### Finding the biaxial strain in the (001) plane that gives AlGa2P3 (I-4m2) the wanted band gap

For AlGa2P3 (I-4m2), the band gap should come to 1.39 eV, within 0.01 eV, and the task is to find the biaxial strain in the (001) plane that does this. Calculations are made with PBEsol in ABINIT 10.8.3. The structures used here come from earlier relaxations with PBE. The calculations can be set up at -2.4, -1.6, -0.8 and 0 %, and at no other settings.

The first run, at 0 %, gives 1.54 eV. The value from the first run, taken at an end of the range, was too high. The settings left to try all lie on the same side of it. Of these, −0.8 % is next, with a result of 1.46 eV.

A linear estimate from the last two points puts the target near −1.50 %. I run at −1.6 %, the closest setting, and get 1.39 eV. That is close enough to the target of 1.39 eV, and the search stops after three runs.